**Selecting one of the crystals that contain zinc by its effective hole mass**

Among 14 crystals that contain zinc, the aim is to find one whose effective hole mass is 2.2 mₑ, within 0.1 mₑ. Each candidate is calculated in turn with r2SCAN using VASP. The candidates and their minimum direct gap, as found in earlier calculations, are as follows.

```json
[
  {"candidate": "TiZnBr6", "structure": "R-3", "minimum direct gap (eV)": 1.55},
  {"candidate": "Zn5Te2Se3", "structure": "Imm2", "minimum direct gap (eV)": 1.34},
  {"candidate": "Ca2ZnP2", "structure": "I4/mmm", "minimum direct gap (eV)": 1.49},
  {"candidate": "Zn6Te4SeS", "structure": "P3", "minimum direct gap (eV)": 1.26},
  {"candidate": "Zn5Te4Se", "structure": "Cm", "minimum direct gap (eV)": 1.64},
  {"candidate": "CaZnO2", "structure": "R3m", "minimum direct gap (eV)": 2.05},
  {"candidate": "K6ZnSe4", "structure": "P6_3mc", "minimum direct gap (eV)": 2.11},
  {"candidate": "ZnCd2Hg2Te5", "structure": "R3m", "minimum direct gap (eV)": 0.35},
  {"candidate": "Zn3P2", "structure": "Ia-3", "minimum direct gap (eV)": 0.63},
  {"candidate": "ZnBe2Cd2Te5", "structure": "R3m", "minimum direct gap (eV)": 1.72},
  {"candidate": "Zn5Te4Se", "structure": "Imm2", "minimum direct gap (eV)": 1.58},
  {"candidate": "Ca5ZnO6", "structure": "P-6m2", "minimum direct gap (eV)": 2.98},
  {"candidate": "MgZn2BeTe4", "structure": "P3m1", "minimum direct gap (eV)": 2.22},
  {"candidate": "K6ZnCdH10", "structure": "I-42m", "minimum direct gap (eV)": 4.11}
]
```

In earlier results for crystals that contain zinc, minimum direct gap and effective hole mass have mostly risen together, a larger minimum direct gap going with a larger effective hole mass. This helps decide which candidate to try.

Starting with Zn3P2, the effective hole mass comes out at 0.2 mₑ.

The value falls short of the target. Next is MgZn2BeTe4, which has a larger minimum direct gap (2.22 eV), and it gives 0.4 mₑ.

To bring the value up, a crystal with a larger minimum direct gap is chosen: K6ZnCdH10, at 4.11 eV. It gives 2.2 mₑ.

This is the crystal the search was looking for, found after three runs.